At which biaxial strain in the (001) plane does the minimum direct gap of TaNbV2O10 (Amm2) reach 1.625 eV, within 0.006 eV? Calculations with PBE in VASP should answer this. Only a fixed set of settings can be run here: 0, +1, +2 and +3 %.

The search begins at +1 %, with a result of 1.708 eV. The value is above the target. To see which way the setting acts, we try +3 % and get 1.752 eV.

That step made things worse. Going the other way, to 0 %, gives 1.629 eV. That matches 1.625 eV within the tolerance, so no more runs are needed.